Which of 12 crystals that contain gold has a degree of spin polarisation near the Fermi level of 74.3 %, within 3.0 %? The degree of spin polarisation near the Fermi level is calculated with PBE in the unnamed plane-wave code, one candidate at a time.

The table below shows each candidate's volume per atom, as found in earlier calculations.

| candidate | volume per atom (Å³) |
|---|---|
| Fe3CoAuPd (Amm2) | 13.424 |
| Au4Ru (R-3m) | 17.132 |
| Cr2AuRuO4 (C2/m) | 11.709 |
| NiCuAuPt (Pmm2) | 14.191 |
| FeAu7 (Im-3m) | 17.469 |
| Cr2CoAuO4 (C2/m) | 11.646 |
| Co2Au (I4/mmm) | 13.426 |
| Co2Au3 (R-3m) | 15.507 |
| Mn2Au (I4/mmm) | 15.341 |
| CuAuPtRu (Pmm2) | 14.991 |
| FeAu4 (R-3m) | 17.007 |
| NiAu (R-3m) | 14.676 |

Among crystals that contain gold, a larger volume per atom has mostly gone with a lower degree of spin polarisation near the Fermi level in earlier results. That is used here to pick candidates.

The first candidate is FeAu4, with a degree of spin polarisation near the Fermi level of 50.9 %. Below target. Next is Co2Au3, chosen for its smaller volume per atom (15.507 Å³), and it gives 73.9 %. This crystal meets the target, so the search is done.